Target: a Young's modulus of 40.9 GPa, within 10.0 GPa, among 15 crystals of four elements. Each candidate is calculated separately with PET-OMat-S in UPET.

Earlier calculations give the following values of the volume per atom for the candidates.

| candidate | volume per atom (Å³) |
|---|---|
| YRe2GeC (Cmcm) | 16.30 |
| Al3In3PN5 (P3m1) | 14.44 |
| MnFeNi3Pt3 (P-4m2) | 13.20 |
| TiMnCo4Sn2 (P4/nmm) | 13.79 |
| CdSnPbCl6 (P312) | 29.63 |
| Ti2Ta2Si3Ge (Pmm2) | 15.86 |
| TiMn2SnO6 (R3) | 11.94 |
| K2NaAlAs2 (Ibam) | 28.00 |
| CoMoSiGe (Pmm2) | 13.32 |
| VGaGeC (P3m1) | 15.54 |
| Pd2PtRuSi4 (Pm) | 14.79 |
| Si2Ge3SnN8 (Imm2) | 10.16 |
| V4WCN4 (P3m1) | 9.12 |
| TaMoSi3Ge (P4mm) | 14.58 |
| In5SbAs3P (R3m) | 30.32 |

Trend for crystals of four elements from earlier results: larger volume per atom, mostly lower Young's modulus. The search follows this trend. The first candidate is TiMnCo4Sn2. Its Young's modulus comes out as 209.6 GPa. Above target, so the next choice is YRe2GeC, with a larger volume per atom of 16.30 Å³. It yields 171.2 GPa. The result is too high. K2NaAlAs2, with a larger volume per atom of 28.00 Å³, follows and gives 35.1 GPa. This meets the target within the tolerance, and the search among the crystals ends here.